Tuning the uniaxial stress of SiC (R3m) by strain along [1-100] under uniaxial stress

For SiC (R3m), the strain along [1-100] under uniaxial stress that gives a uniaxial stress of 5.177 GPa, within 1.000 GPa, is sought with MEAM calculations in LAMMPS 22 Jul 2025. Runs can be made at -3, -1.5, +1.5 and +3 % and at no other settings.

Starting at -1.5 % gives -5.418 GPa.

The current value is too low. As more stretching needs more tensile stress, the search steps to +1.5 % and obtains 5.430 GPa.

That is close enough to 5.177 GPa, within tolerance, so no further run is made.

Interpolating between runs puts exactly 5.177 GPa at about +1.43 %.